Which of 10 crystals of space group Pm has a Debye temperature of 509 K, within 10 K? The Debye temperature was calculated for one candidate at a time with MACE-MPA-0 in MACE.

The mean nearest-neighbour distance of each candidate is known from earlier calculations and is listed in the table below.

| candidate | mean nearest-neighbour distance (Å) |
|---|---|
| Si14GeC | 2.27 |
| CrInH2O4 | 1.42 |
| Mg5ZnTeSe3S2 | 2.52 |
| Ga2B2Sb3As | 2.29 |
| ZrTi2TaSi4 | 2.50 |
| Zr3HfSi3Ge | 2.61 |
| Li10PNCl4 | 2.27 |
| Si5PbN8 | 1.77 |
| GaIn3Sb3P | 2.65 |
| In4As3P | 2.63 |

For crystals of space group Pm, earlier results indicate that the Debye temperature is mostly lower where the mean nearest-neighbour distance is larger. The choice of candidates follows this tendency. Starting with In4As3P, the result is 234 K. As the result falls short of the target, the search moves to a smaller mean nearest-neighbour distance. The next candidate, Si5PbN8 (1.77 Å), yields 570 K. To lower the result, a candidate with a larger mean nearest-neighbour distance is needed. Si14GeC, at 2.27 Å, gives 516 K. This crystal meets the target within the tolerance and is the one sought.